We look among 10 crystals of space group R3m that contain oxygen for one with a maximum zone-centre phonon frequency without LO shift of 551.1 cm⁻¹, within 8.0 cm⁻¹. The maximum zone-centre phonon frequency without LO shift is calculated with MACE-MPA-0 in MACE, one candidate after another.

We begin from the bulk modulus of the candidates, taken from earlier calculations and given in the table that follows.

| candidate | bulk modulus (GPa) |
|---|---|
| MgScGa3CdO8 | 151.2 |
| MgCuO2 | 118.8 |
| Zn3Cu2O5 | 127.0 |
| MnCdO2 | 91.3 |
| SrZrO2 | 97.1 |
| CdAl2O4 | 140.6 |
| RbLiTaNbO6 | 110.4 |
| MgZn4O5 | 127.0 |
| Mg2Zn2HgO5 | 106.1 |
| MgAlInO4 | 153.9 |

For crystals of space group R3m that contain oxygen, earlier results indicate that the maximum zone-centre phonon frequency without LO shift is mostly higher where the bulk modulus is higher. The choice of candidates follows this trend.

Starting with MgAlInO4, we obtain a maximum zone-centre phonon frequency without LO shift of 670.1 cm⁻¹.

The result lies above the target, and we therefore turn to a crystal with a lower bulk modulus: MgZn4O5, whose bulk modulus is 127.0 GPa. It gives 548.4 cm⁻¹.

This is close enough to the target of 551.1 cm⁻¹, so this is the crystal we set out to find.